The search concerns 12 crystals of three elements, and the goal is a refractive index of 2.32, within 0.06. With PBE in VASP, the candidates are calculated one at a time. For the structures themselves, a prior relaxation with PBEsol was used.

The table that follows lists the minimum direct gap of each candidate, taken from earlier calculations.

| candidate | minimum direct gap (eV) |
|---|---|
| AlBN2 (C2) | 2.647 |
| SiSnC2 (P3m1) | 2.296 |
| MgSiN2 (I-42d) | 3.699 |
| YInO3 (R3c) | 2.842 |
| Sc2InN3 (P-3m1) | 2.112 |
| SrCaF4 (P4/nmm) | 7.122 |
| KMgF3 (cubic perovskite) | 7.630 |
| Sc2AlN3 (P-3m1) | 1.825 |
| Si2CN4 (P2_1/m) | 2.432 |
| MgGeN2 (R-3m) | 2.912 |
| MgGeO3 (C2/m) | 2.803 |
| GeSiC2 (P3m1) | 3.756 |

Within crystals of three elements, earlier results show the refractive index mostly falling as the minimum direct gap rises, so that a larger minimum direct gap points to a lower refractive index. This guides the selection. The first candidate is SiSnC2, whose refractive index comes out at 2.85. Since the value exceeds the target, the search moves to GeSiC2, whose minimum direct gap of 3.756 eV is larger. Its result is 2.72. Being too high, the value points to a larger minimum direct gap. Accordingly, SrCaF4 (7.122 eV) is calculated next, giving 1.51. No further candidate remains whose minimum direct gap lies between 3.756 eV and 7.122 eV, the range in which the results so far and the rule of the search locate a crystal with 2.32. The best approach to it was made by GeSiC2, at 2.72, and the search is concluded.